### SiC (Pmma): the thickness of a film with (100) faces that gives the wanted mean nearest-neighbour distance

At which thickness of a film with (100) faces does the mean nearest-neighbour distance of SiC (Pmma) come to 1.7426 Å, within 0.0004 Å? This is determined with r2SCAN in VASP. No settings other than 4.5, 6, 7.5 and 9 Å were considered in the runs.

The first calculation, at 4.5 Å, results in 1.7418 Å. The first run was made at the extreme setting and gave a value that is too low, so only settings on one side remain. The next run, at 6 Å, gives 1.7428 Å. The target of 1.7426 Å is met within the tolerance, and the search is stopped.